The task is to find, among 9 films with (10-10) faces, a crystal whose ionisation energy is 6.0 eV within 0.1 eV. I run PBE in CP2K 2026.2 for one candidate after another.

The table below lists the mean nearest-neighbour distance of each candidate, taken from earlier calculations.

```
candidate      crystal structure                   film  mean nearest-neighbour distance (Å)
BP(10-10)                      –  8 Å, B at the surface                               1.9042
HgSe(10-10)               P3_221                  4.9 Å                               2.6343
HfSiO4(10-10)             P6_3mc                  5.1 Å                               1.6978
ZnO(10-10)              wurtzite                  5.7 Å                               1.9015
CdTe(10-10)             wurtzite                 12.1 Å                               2.8203
AlN(10-10)              P6_3/mmc                 17.2 Å                               1.9018
GaN(10-10)              wurtzite                  5.6 Å                               1.8688
InP(10-10)              wurtzite                 14.4 Å                               2.5551
InN(10-10)              wurtzite                  6.1 Å                               2.1040
```

Earlier results for films with (10-10) faces show that those with a larger mean nearest-neighbour distance mostly have a lower ionisation energy. I use this to choose the next candidate.

My first calculation is for CdTe(10-10), which gives 4.9 eV.

This is too low, so I take a crystal with a smaller mean nearest-neighbour distance next: InP(10-10), whose mean nearest-neighbour distance is 2.5551 Å. It gives 5.3 eV.

From a linear estimate through the last two results, I expect the target near a mean nearest-neighbour distance of 2.0910 Å. The closest remaining candidate is InN(10-10), at 2.1040 Å. It yields 5.3 eV.

The result is below the target. I therefore choose ZnO(10-10), with a smaller mean nearest-neighbour distance of 1.9015 Å, and get 5.9 eV.

So this crystal is the one I wanted, and I stop here.